CdSe4S (Pmn2_1): the strain along [100] under uniaxial stress required for a given volume per atom

Calculations with PBE+D3(BJ) in VASP were used to find the strain along [100] under uniaxial stress at which CdSe4S (Pmn2_1) has a volume per atom of 31.151 Å³, within 0.020 Å³. Calculations are restricted to the settings -1.6, -0.8, 0, +0.8 and +1.6 %, and no others can be run.

A value of 31.028 Å³ was obtained from the first run, at 0 %. The run so far gave a value that is too low, and stretching a crystal usually gives it more volume. This points towards +1.6 %, which was run next and gave 31.255 Å³. A straight line through the last two results gives about +0.87 % for the target. The nearest available setting is +0.8 %, which gave 31.139 Å³. This agrees with the target of 31.151 Å³ within the tolerance. In total, three runs were made.

The runs referred to above are summarised in the following table, in the order in which they were performed.

| strain (%) | volume per atom (Å³) |
|---|---|
| 0 | 31.028 |
| 1.6 | 31.255 |
| 0.8 | 31.139 |